The goal is a volume per atom of 12.079 Å³ for Na5H7Se4O18 (P-1), give or take 0.030 Å³. The question is what biaxial strain in the (010) plane gets there. We use PBEsol calculations in VASP 6.6.1 to find out. Runs were possible at a fixed set of settings only. These were -1.2, 0, +1.2 and +2.4 %.

The search begins at 0 %, with a result of 11.898 Å³. It is known that stretching a crystal usually gives it more volume. With the value too low, the search turns to +2.4 %. The result there is 12.257 Å³. A linear estimate puts the target at roughly +1.2 %. We try +1.2 %, the nearest setting, and get 12.079 Å³. That is within the tolerance, and the search ends.